# Search among crystals of space group P3m1 for a target minimum direct gap

The aim was to find, among 15 crystals of space group P3m1, one whose minimum direct gap is 1.10 eV to within 0.05 eV. I used rev-vdW-DF2 in VASP and calculated one candidate at a time. Values of the formation energy from earlier calculations are available for all candidates. They are listed here.

| candidate | formation energy (eV/atom) |
|---|---|
| HfSnS4 | -1.12 |
| MgHfGe2O5 | -2.14 |
| GaIn3S4 | -0.61 |
| Ag2PbSbI | -0.12 |
| WMoSeS3 | -0.89 |
| GeBi3SbTe7 | -0.18 |
| HfSn2SeS5 | -0.88 |
| Ga3InSe3S | -0.56 |
| AlInTeSe | -0.43 |
| HgPbSeS | -0.24 |
| Ge2Sn3Se5S5 | -0.30 |
| GaBN2 | 0.04 |
| PtSn3SeS7 | -0.47 |
| ZrSnS4 | -1.11 |
| YAlB2N4 | -0.46 |

I relied on a trend seen in earlier results for crystals of space group P3m1: where the formation energy is higher, the minimum direct gap mostly falls. For the first candidate, HgPbSeS, the minimum direct gap is 0.40 eV. Since the result is too low, the next candidate has a lower formation energy. I chose ZrSnS4 (-1.11 eV/atom), which gives 1.48 eV. A straight line through the last two results puts the target at a formation energy of about -0.80 eV/atom. Of the remaining candidates, HfSn2SeS5 comes closest (-0.88 eV/atom), and it gives 1.13 eV. This is the crystal sought, with a value that matches 1.10 eV within the tolerance.